To find out at which pressure the effective electron mass of AuBr (I4_1/amd) equals 0.674 mₑ to within 0.030 mₑ, a series of r2SCAN calculations was run in Quantum ESPRESSO. These calculations start from crystal structures which had been relaxed with PBE beforehand. Only the settings 0, 2, 4 and 6 GPa were available for the runs.

The first run, at 0 GPa, gives 0.833 mₑ. Run one used an end setting and came out too high. That leaves settings on one side only. Next is 2 GPa, which gives 0.693 mₑ. This value is sufficiently close to the target, and so no further runs were needed.